We search for the strain along [0001] under uniaxial stress that brings the effective hole mass of GaIn3P4 (R3m) to 0.135 mₑ. The tolerance is 0.005 mₑ. All runs use LDA in SIESTA. These calculations start from structures already relaxed with PBEsol. Calculations can be done for -1.5, 0, +1.5 and +3 % and for no other setting.

First run: at +1.5 %, the value is 0.117 mₑ. Too low so far. To find the direction, we try -1.5 %. The result is 0.209 mₑ. The results at -1.5 % and +1.5 % bracket the target. So we try 0 %, which lies between them. The result is 0.134 mₑ. This is within the tolerance of the target, 0.135 mₑ. The search ends here, after three runs. By interpolation, the value would be exactly 0.135 mₑ at about -0.02 %.